Which pressure brings Al5Cu (Pmmn) to the wanted lattice parameter a

The question was at which pressure the lattice parameter a of Al5Cu (Pmmn) reaches 2.7973 Å, within 0.0030 Å. I answered it with r2SCAN calculations in VASP. Keep in mind that the calculations can only be done at 0, 1.5, 3 and 4.5 GPa.

The first run, at 0 GPa, gave 2.8359 Å. With the current value too high, and given that pressure usually shortens the lattice parameters, the sensible next step was 3 GPa. It produced 2.8052 Å. Moving further in the same direction, to 4.5 GPa, gave 2.7925 Å. Neither of the adjacent settings 3 GPa and 4.5 GPa gets within the tolerance, although 2.7973 Å lies between what they give. The best of them is 4.5 GPa, with 2.7925 Å. By linear interpolation the target would be reached at about 3.9 GPa, which is not one of the available settings.